## Which of the crystals that contain chromium has the wanted formation energy: work so far

Among 14 crystals that contain chromium, we want one with a formation energy of -1.7626 eV/atom, accepting a deviation of up to 0.0700 eV/atom. The candidates are run one by one with PBEsol in GPAW 26.7.0.

The following table lists the mean atomic mass of each candidate, known before the search.

```
candidate,mean atomic mass (u)
NbCrS2O10 (P4),26.36
CrAlFe2 (Heusler),47.67
VCrMo2N4 (P-6m2),43.86
CrCl2 (Pnn2),40.97
Cr3Ga (Pm-3n),56.43
CrAl8Mo (C2/m),36.38
Cr2CuAgO4 (C2/m),42.43
NbCrAlC (P-6m2),45.97
CrPtTe4 (P-3m1),126.25
CrFeTe2 (P-3m1),90.76
MgCrO2 (P4/mmm),27.07
La2CrO4 (I4/mmm),56.26
TaCr (Cmmm),116.47
CrPdSb2 (P-3m1),100.48
```

Earlier results for crystals that contain chromium show that those with a higher mean atomic mass mostly have a higher formation energy. We use this to guide the choice of candidates. Our first calculation was for TaCr. Its formation energy is 0.1499 eV/atom. Since the value is too high, we picked VCrMo2N4, which has a lower mean atomic mass of 43.86 u. The result is -0.7977 eV/atom. The target lies lower, so we went to a crystal with a lower mean atomic mass: NbCrS2O10, at 26.36 u, which gives -1.6955 eV/atom. The result lies close enough to -1.7626 eV/atom, which makes this crystal the one we wanted. The search ended after three runs.